### Screening crystals that contain niobium for a chosen density

The question in this part is which of 11 crystals that contain niobium has a density of 11.90 g/cm³, within 0.20 g/cm³, where the density is calculated for one candidate at a time with PET-OMat-S in UPET. Since the mean atomic mass is already available for every candidate, it is given in the following table.

| candidate | structure | mean atomic mass (u) |
|---|---|---|
| Ti2NbMoN4 | P4/mmm | 42.58 |
| Ta3NbNi8 | P3m1 | 92.11 |
| NbW3Si8 | C2/m | 72.43 |
| Ba2NbSnO6 | P4/mmm | 58.23 |
| NbReW2 | P4mm | 161.70 |
| ZrNbCu2 | Pmma | 77.81 |
| Nb3AlPtMo3 | Pmm2 | 98.58 |
| NbMo3N4 | P2/m | 54.60 |
| NbAl6W | P4/mmm | 54.83 |
| TaNb4N5 | I4/mmm | 62.26 |
| TiNbC2 | Imma | 41.20 |

The choice of candidates was guided by earlier results for crystals that contain niobium, which show that those with a higher mean atomic mass mostly have a higher density as well.

1. The search begins with TaNb4N5, for which the calculation gives 9.36 g/cm³.
2. The result is too low, which points to a higher mean atomic mass. The next candidate is therefore Ta3NbNi8, with a mean atomic mass of 92.11 u, and it gives 11.87 g/cm³.

Since this result lies within the tolerance, this crystal is the one being looked for, and the search was complete after two runs.